Looking among 13 crystals that contain magnesium for a band gap of 2.090 eV within 0.200 eV. Band gap is calculated for one candidate at a time, with mBJ in VASP. The input structures are PBEsol relaxed structures.

Mean atomic mass is known for all candidates and listed here:

| candidate | structure | mean atomic mass (u) |
|---|---|---|
| MgSnO3 | Cm | 38 |
| CaMgO2 | R-3m | 24 |
| MgSe2O5 | C2/c | 33 |
| Mg8TeSe4S3 | R-3m | 46 |
| MgGeO3 | Cm | 29 |
| MgCr2Se4 | spinel | 63 |
| Mg4SiSnO8 | F-43m | 27 |
| Mg2TeSe | R-3m | 64 |
| Ca3MgO4 | Pm-3m | 26 |
| Mg3ZnS4 | Cmmm | 33 |
| Mg2GeSnO4 | Cm | 38 |
| Mg2SnS3 | P-3m1 | 44 |
| MgCd2Te3 | Imm2 | 105 |

Earlier results for crystals that contain magnesium show that those with a higher mean atomic mass mostly have a smaller band gap. This guides the choice. Start with Mg2TeSe. Its band gap is 1.235 eV. The value lies below the target, and a candidate with a lower mean atomic mass is taken: Mg8TeSe4S3 (46 u), which gives 2.284 eV. This is the crystal sought, found after two runs.